A density of 4.857 g/cm³ is wanted, within 0.100 g/cm³. The candidates are 10 crystals of space group I4/m. Each is calculated in turn, with PET-OMat-S+D3(BJ) in UPET 0.3.1. The mean atomic mass of each candidate is available beforehand. It is shown here.

<table>
<tr><th>candidate</th><th>mean atomic mass (u)</th></tr>
<tr><td>Zr4HfO10</td><td>46.9</td></tr>
<tr><td>NbF5</td><td>31.3</td></tr>
<tr><td>Sr2BiAsO6</td><td>55.5</td></tr>
<tr><td>Tl2Te5</td><td>149.5</td></tr>
<tr><td>Sr2TiSnO6</td><td>43.8</td></tr>
<tr><td>Ga2Te5</td><td>111.1</td></tr>
<tr><td>TaF5</td><td>46.0</td></tr>
<tr><td>AsF5</td><td>28.3</td></tr>
<tr><td>BiF5</td><td>50.7</td></tr>
<tr><td>In2Te5</td><td>123.9</td></tr>
</table>

Earlier results for crystals of space group I4/m show that those with a higher mean atomic mass mostly have a higher density. This is used to guide the choice. The first candidate is Sr2BiAsO6. Its density comes out as 6.683 g/cm³. The value is too high. The next candidate, AsF5, has a lower mean atomic mass (28.3 u). For it, 3.441 g/cm³ is obtained. By a linear estimate, a mean atomic mass of about 40.2 u is needed. The closest remaining candidate is Sr2TiSnO6 (43.8 u). The result is 5.709 g/cm³. A straight line through the last two results puts the target at a mean atomic mass of about 38.0 u. Of the crystals left, NbF5 comes nearest, with 31.3 u. It gives 3.493 g/cm³. Among the untried candidates, none has a mean atomic mass between 31.3 u and 43.8 u. This interval is where the wanted crystal is expected, given the results so far and the search rule. The search is therefore ended without a hit. The closest value was 5.709 g/cm³, for Sr2TiSnO6.